Here 12 crystals of space group Pm-3m are screened for a density of 3.9 g/cm³, within 0.2 g/cm³. The density of each candidate is computed separately with PBE in VASP.

For all candidates, the mean atomic mass is known in advance. It is listed in the following table.

```
candidate,mean atomic mass (u)
Mg2B3,16.2
Si3B3I,34.8
RuBr4,84.1
SrRh6,100.7
La3B2,87.7
Hg2Ge3,123.8
Lu3NbF,127.4
Mg3ZrN3,29.5
Si2B3,17.7
Lu3F2,112.6
Na3BrO,33.0
Li3TiO3,16.7
```

Earlier results for crystals of space group Pm-3m show that those with a higher mean atomic mass mostly have a higher density. This guides the choice of candidates.

1. The search starts with SrRh6, which gives 5.9 g/cm³.
2. The result is above the target. The next candidate, RuBr4, has a lower mean atomic mass of 84.1 u and gives 4.0 g/cm³.

This crystal is therefore the one that was sought.